The biaxial strain in the (001) plane is sought at which Ru2Si3 (P-4c2) has a mean nearest-neighbour distance of 2.338 Å, within 0.001 Å, using calculations with SevenNet-l3i5 in SevenNet 0.13.0. Runs could be performed at -0.75, 0, +0.75 and +1.5 % and at no other settings.

The search starts at 0 %, which gives 2.344 Å. The result is too high, and because stretching a crystal usually moves its atoms apart, the search moves to −0.75 %, where the value is 2.339 Å. With this value inside the tolerance, no further runs are needed.